This memo tracks a search: for CoSbO3 (P4mm), what pressure brings the lattice parameter c to 3.9860 Å within 0.0090 Å? Each run uses PBEsol in VASP. We can run the calculations at 0, 3, 6 and 9 GPa and at no other settings.

Starting point: 0 GPa, which gives 4.1091 Å.

So far the result is too high. We know that pressure usually shortens the lattice parameters, so that points to 6 GPa as the next setting. It gives 3.9857 Å.

Good enough: it is inside the tolerance band around 3.9860 Å, so no further runs are needed.